# Finding the biaxial strain in the (010) plane that gives BN (Fmm2) the wanted minimum direct gap

Using rev-vdW-DF2 in Quantum ESPRESSO, we search for the biaxial strain in the (010) plane that gives BN (Fmm2) a minimum direct gap of 4.415 eV, within 0.020 eV. The settings available for the runs were -3, -1.5, 0, +1.5 and +3 %, and no others.

The search begins at -1.5 %, with a result of 4.652 eV.

That is too high, and one run does not tell us which way to go, so a second run follows at +1.5 %. It gives 4.425 eV. Since the result now agrees with the target within the tolerance, no further runs are needed.